## Computational screening of films with (100) faces by surface energy

Among 12 films with (100) faces, we search for one with a surface energy of 1.1 J/m² within 0.1 J/m². Candidates are computed one by one using PET-MAD-S 1.6 in UPET. Previously calculated values of the mean nearest-neighbour distance for all candidates are collected in the table that follows.

```
candidate,crystal structure,film,mean nearest-neighbour distance (Å)
In4CuAu(100),I422,13.6 Å,2.761
Cd2TeSe(100),P4/nmm,6.2 Å,2.717
TiSi(100),Cmmm,5.4 Å,2.629
BaCdAsF(100),P4/nmm,8.8 Å,2.611
YSc2InN4(100),I-4m2,9.2 Å,2.225
InPd2As(100),Pmn2_1,5.3 Å,2.529
FeNiB2(100),Pmn2_1,7.7 Å,1.923
PtBi2(100),I4/mmm,5.1 Å,2.849
AlGa2Sb2As(100),Imm2,4.3 Å,2.521
LaCu2Si2(100),I4/mmm,8.2 Å,2.499
LiCu3(100),I4/mmm,9.1 Å,2.465
Sn(100),Imma,14.4 Å,3.011
```

Earlier results for films with (100) faces indicate that those with a larger mean nearest-neighbour distance mostly have a lower surface energy, which is used to guide the search.

For Sn(100), the first candidate, the calculated surface energy is 0.4 J/m². Since the value is too low, In4CuAu(100) is tried next, having a smaller mean nearest-neighbour distance of 2.761 Å. It yields 0.6 J/m². A straight line through the last two results puts the target at a mean nearest-neighbour distance of about 2.136 Å. Closest among those left is YSc2InN4(100) (2.225 Å), which gives 1.1 J/m². Matching the target of 1.1 J/m², this crystal is the one sought, found after three runs.